This search looks among 9 crystals of space group I-4 for one whose effective hole mass equals 2.526 mₑ, within 0.070 mₑ. Candidates are calculated one after the other with PBE in VASP.

Previous calculations have determined the band gap of each candidate. These values are collected in the table below.

\begin{tabular}{lr}
\hline
candidate & band gap (eV) \\
\hline
BaCaWPbO6 & 2.71 \\
Hf5GeN8 & 1.78 \\
Al4GaP5 & 1.65 \\
Ga2CdSe4 & 1.33 \\
Al4GaSb5 & 0.94 \\
SrCaWMoO8 & 3.68 \\
YScTa2O8 & 3.84 \\
Al4GaAs5 & 1.44 \\
Ga5AsP4 & 1.29 \\
\hline
\end{tabular}

In earlier results for crystals of space group I-4, the effective hole mass mostly rises with the band gap, so that a larger band gap goes with a larger effective hole mass. The candidates are chosen accordingly.

The first crystal to be calculated is Ga2CdSe4, and the result is 0.314 mₑ.

The result is below the target. The search therefore moves to a crystal with a larger band gap, SrCaWMoO8 (3.68 eV), which gives 2.529 mₑ.

With this result inside the tolerance, the crystal is identified, and the workflow stops after two runs.